The task is to find the biaxial strain in the (0001) plane at which VMnCS (P3m1) has a maximum atomic spin moment of 2.065 μB, to within 0.010 μB. The maximum atomic spin moment is calculated with PBEsol in GPAW. Keep in mind that the crystal can be computed at -1.2, 0, +1.2 and +2.4 % only.

At 0 %, the first calculation gives 2.000 μB. The first result falls short of the target. A second point is needed to see the direction, so we calculate at +2.4 % and get 2.147 μB. From a straight line through the two latest points, the target should be near +1.1 %. At +1.2 %, the nearest possible setting, we get 2.071 μB. No more runs are needed, since this result is within the tolerance of the target.